Using PET-OMAD-S in UPET, we searched for the strain along [001] under uniaxial stress at which the volume per atom of ZrO2 (Pca2_1) equalled 11.35 Å³ within 0.01 Å³. Calculations were limited to the settings -1.2, 0, +1.2 and +2.4 %.

The search started with a run at 0 %, which gave 11.21 Å³. Given a value that was too low, and given that stretching a crystal usually gives it more volume, the search moved to +1.2 %. The calculation returned 11.28 Å³.

From the last two runs, a linear estimate put the target at about +2.4 %. The nearest setting we could use was +2.4 %. It gave 11.35 Å³. The value was within the tolerance of the target, which ended the search.